At what share of Cd replaced by Zn does the band gap of Cd4TeSe2S (Pmm2) come to 0.264 eV (within 0.010 eV)? To find out, we ran PBEsol+D3(BJ) calculations in GPAW. All geometries were relaxed with r2SCAN beforehand. Runs can only be done at the following settings: 0, 25, 50, 75 and 100 %.

The first result, at 25 %, is 0.292 eV. That is too high, and from one run we cannot tell which way to go, so the second run is at 50 %. It gives 0.523 eV. Wrong direction. We go to the other side instead, at 0 %, and get 0.263 eV. This falls inside the tolerance, so the search is finished. If we interpolate between the runs, the value would be exactly 0.264 eV at about 0.9 %.